Finding the share of Sn replaced by Hf that gives SiGeSn2O8 (I-4) the desired lattice parameter c

Calculations with PBEsol in VASP were used to determine at which share of Sn replaced by Hf the lattice parameter c of SiGeSn2O8 (I-4) comes to 10.49 Å, within 0.01 Å. Runs are available at 0, 25, 50, 75 and 100 % and at no other settings, which means the setting in question can only be one of these.

At 100 %, the first value obtained is 10.41 Å. The first run sat at one end of the available settings, and its value came out too low. That left settings on one side only, so the search moved to 50 %, which gave 10.61 Å. A straight line through the last two runs reaches the target at about 80 %, so the nearest available setting, 75 %, is taken next and gives 10.50 Å. This satisfies the tolerance, and the search is complete.

The table below lists every run described above, in the order in which it was carried out.

| share replaced (%) | c (Å) |
|---|---|
| 100 | 10.41 |
| 50 | 10.61 |
| 75 | 10.50 |